This entry searches 10 crystals that contain zirconium for an elastic constant C11 of 478 GPa, allowing a deviation of 10 GPa. Each candidate is calculated separately with r2SCAN in the unnamed plane-wave code. The formation energy of each candidate, known from earlier calculations, is listed in the table below.

<table>
<tr><th>candidate</th><th>structure</th><th>formation energy (eV/atom)</th></tr>
<tr><td>ZrAg</td><td>P4/nmm</td><td>-0.130</td></tr>
<tr><td>ZrNbMoC2</td><td>R3m</td><td>-0.607</td></tr>
<tr><td>ZrNbSi2</td><td>R-3m</td><td>-0.502</td></tr>
<tr><td>Ba3ZrTi2O9</td><td>P-3m1</td><td>-3.469</td></tr>
<tr><td>ZrMoN</td><td>P3m1</td><td>-0.811</td></tr>
<tr><td>ZrTaC2</td><td>P-3m1</td><td>-0.908</td></tr>
<tr><td>Zr2TiNbN4</td><td>P-6m2</td><td>-1.688</td></tr>
<tr><td>ZrTiC2</td><td>I4_1/amd</td><td>-0.968</td></tr>
<tr><td>ZrHf2NbN4</td><td>I-4m2</td><td>-1.713</td></tr>
<tr><td>Zr2TaC2N</td><td>P3m1</td><td>-1.201</td></tr>
</table>

Among crystals that contain zirconium, a higher formation energy has generally gone together with a lower elastic constant C11 in earlier results, and the search makes use of this. For Zr2TaC2N, the first candidate, the calculation yields 496 GPa. A higher formation energy is called for, as the last value was too high. For ZrTiC2, with a formation energy of -0.968 eV/atom, the calculation gives 475 GPa. Its value lies within the tolerance, and this crystal is accordingly the one that was sought. The search required two runs.